Using PBEsol in VASP, we look for the biaxial strain in the (100) plane that brings the volume per atom of TiNbN2 (P4/mmm) to 9.823 Å³, with a tolerance of 0.030 Å³. The available settings are limited to -2, -1, 0, +1 and +2 %.

The first calculation is done at -2 %. It comes out at 9.712 Å³. Our current value is too low, and stretching a crystal usually gives it more volume. The search therefore moves to 0 %, which gives 9.950 Å³. From a straight line through the previous two runs, the estimate is about -1.1 %. The next run is at -1 %, as near to it as we can get, giving 9.825 Å³. This is close enough to the target, and no further runs are needed.